Which of 10 point defects in crystals that contain selenium has a change in volume per atom of 1.19 %, within 0.10 %? Candidates were calculated one at a time with r2SCAN+D3(BJ) in VASP 6.6.1.

Values of the distance to the site's neighbours from earlier calculations are given below for all candidates.

| candidate | crystal structure | defect | mean distance to neighbours (Å) |
|---|---|---|---|
| NbMo3Se4S4 | Pm | 25% Sb | 2.9000 |
| Mo4TeSe5S2 | P3m1 | P-doped, cell of 36 atoms | 2.4180 |
| MoTeSe | R3m | P-doped, cell of 48 atoms | 2.4111 |
| GeSnSe3S | P3m1 | P-doped, cell of 24 atoms | 2.4315 |
| Ta2W2TeSe7 | Cm | I-doped, cell of 24 atoms | 2.7847 |
| ZrHf2Te2Se4 | P3m1 | I-doped, cell of 36 atoms | 2.9696 |
| W2SeS3 | P2_1/m | 8.33% N | 2.0045 |
| WSeS | Pm | 25% Cl | 2.5517 |
| NbSe2 | P-6m2 | P-doped, cell of 36 atoms | 2.4394 |
| Sn2SeS3 | Cm | 8.33% Cl | 2.7510 |

Previous results for point defects in crystals that contain selenium indicated that the change in volume per atom mostly rose with the distance to the site's neighbours, those with a larger distance to the site's neighbours having a larger change in volume per atom. The search followed this. WSeS with 25% Cl came first and gave a change in volume per atom of 0.59 %. The value was below the target. A larger distance to the site's neighbours was needed, and Sn2SeS3 with 8.33% Cl, at 2.7510 Å, gave 1.20 %. The crystal sought had been found, after two runs.